For SnC (zinc blende), the thickness of a hydrogen-capped film with (110) faces is varied until the band gap comes within 0.060 eV of 2.208 eV. All runs use PBE+D3 in GPAW 26.7.0. The crystal structures had been relaxed with PBEsol before these calculations. Runs are available only at 3.6, 5.3, 7.1 and 8.9 Å.

The first calculation is done at 8.9 Å. It gives 1.827 eV.

The search began at the end of the range. That first value was too low. So the remaining settings all lie on one side. Next comes 7.1 Å, which gives 2.168 eV.

This lies close enough to the target of 2.208 eV. The search stops after two runs.